## Searching crystals that contain aluminium for a chosen volume per atom

In this example we search among 10 crystals that contain aluminium. The goal is a volume per atom of 21.0 Å³, within 0.6 Å³. We run r2SCAN calculations in GPAW, one candidate after another. Before starting, look at the mean atomic mass. The table gives it for all candidates.

```
candidate   structure  mean atomic mass (u)
Al4As3P          Pmm2                  45.5
AlIn3As2P2         C2                  72.9
Al6CoRhRu4       P4mm                  60.7
La2MnAlSe6      Fm-3m                  83.4
Al2Mo            Cmmm                  50.0
Al2SbAs         P-6m2                  62.7
ScAl3N4         Pm-3m                  22.7
LiAlH4         I4_1/a                   6.3
TaAlCN           P3m1                  58.5
AlBN2            P3m1                  16.5
```

The mean atomic mass is a good guide here. For crystals that contain aluminium, earlier results show that a higher mean atomic mass mostly means a larger volume per atom. We choose candidates with this in mind.

We start with ScAl3N4. The calculation gives 9.2 Å³. The target is higher than this. We move to a crystal with a higher mean atomic mass. That is Al2SbAs, at 62.7 u. The result is 20.7 Å³. This crystal is the one we wanted. The search ends after two runs.